The task is to find the shear strain between [001] and [110] at which Sc2Si2O7 (Fd-3m) has a band gap of 5.244 eV, within 0.010 eV. The runs use HSE03 in VASP. The crystal structures were relaxed beforehand with another method, r2SCAN. At settings other than 0, +2.25, +4.5 and +6.75 %, no runs are possible.

To begin, +6.75 % is tried, giving 5.118 eV. Result of the first run: too low, at an extreme setting. That leaves the settings on one side only. Next: +4.5 %, which gives 5.244 eV. This is within the tolerance, so the search ends here.